### Biaxial strain in the (100) plane needed for a target volume per atom of FeCoB2 (Amm2)

Aim: find the biaxial strain in the (100) plane at which the volume per atom of FeCoB2 (Amm2) reaches 8.006 Å³, within 0.010 Å³. Calculations with PET-OMat-S in UPET answer this. The choice of setting is limited to 0, +1, +2 and +3 %.

At 0 %, the first run gives 7.857 Å³.

The value is too low. We know that stretching a crystal usually gives it more volume. So we move to +1 %. The result is 7.933 Å³.

From the last two runs, a straight line puts the target at about +2.0 %. At +2 %, the closest setting, the run gives 8.007 Å³.

This matches 8.006 Å³ within the tolerance. The search stops after three runs.